The biaxial strain in the (010) plane giving Al4NiPt2Ru (Cmmm) an in-plane stress of 1.77 GPa (within 0.10 GPa) is sought. Each run uses r2SCAN in VASP. Runs are available only at -2, -1, +1 and +2 %.

Initial setting -2 %, result -5.01 GPa. Because more stretching needs more tensile stress, a value that is too low calls for a step toward +1 %. Run at +1 %: 1.38 GPa. Still short of the target. Further on at +2 % gives 1.73 GPa. That meets the tolerance. No further runs needed.